Runs with GFN1-xTB in tblite were used to locate the biaxial strain in the (010) plane at which the mean nearest-neighbour distance of AlGa5As3P3 (Pm) equals 2.470 Å to within 0.002 Å. Only 0, +1.2, +2.4 and +3.6 % are available as settings for the runs.

At +2.4 %, the first calculation gives 2.457 Å. So far the value is too low. The next setting follows from the fact that stretching a crystal usually moves its atoms apart, which points to +3.6 %. Its result is 2.469 Å. That result is within the tolerance of the target, which ends the search.